# Search over pressure for a target lattice parameter a in Si3GeC2 (Cm)

Goal: a lattice parameter a of 16.9287 Å (within 0.0400 Å) for Si3GeC2 (Cm), reached by changing the pressure. Calculations were done with PBEsol in VASP. Calculations could be set up at 0, 3, 6 and 9 GPa and at no other settings.

At 6 GPa, the first calculation gave 16.8097 Å. Because pressure usually shortens the lattice parameters and the last result was too low, the next setting followed directly: 0 GPa. Its run gave 17.5307 Å. The target lay between the results at 0 GPa and 6 GPa, so the next run was at 3 GPa, between the two. It gave 16.9151 Å. This was within the tolerance, so the search ended after three runs. Interpolating between the runs put the exact value of 16.9287 Å at about 2.93 GPa.

For reference, all runs are given below in the order in which they were performed.

| pressure (GPa) | a (Å) |
|---|---|
| 6 | 16.8097 |
| 0 | 17.5307 |
| 3 | 16.9151 |